**Searching among crystals of space group Imma for a given minimum direct gap**

Calculations with r2SCAN in VASP are used to find which of 13 crystals of space group Imma reaches a minimum direct gap of 3.42 eV, within 0.10 eV. We go through the candidates one by one. For every candidate, the volume per atom is already known from earlier calculations. Here they are.

| candidate | volume per atom (Å³) |
|---|---|
| ZrSnS4 | 23.919 |
| LiBiI4 | 39.192 |
| TiSnO3 | 12.069 |
| BaPdS2 | 22.481 |
| TiSnS4 | 21.911 |
| SiGe2 | 21.825 |
| ScAlO3 | 9.490 |
| Si2Ge | 20.913 |
| HfPbO3 | 13.798 |
| Zn2SnO4 | 11.652 |
| Mg2SnO4 | 11.521 |
| CdPb3Te4 | 33.315 |
| LaHfNO2 | 13.781 |

A trend from earlier results guides the choice. Among crystals of space group Imma, those whose volume per atom is larger mostly have a minimum direct gap that is smaller.

1. We start the search with BaPdS2 and obtain 0.82 eV.
2. We are below the target, so the next crystal should have a smaller volume per atom. Mg2SnO4 fits, with 11.521 Å³, and gives 3.44 eV.

This crystal meets the target of 3.42 eV. The search took two runs.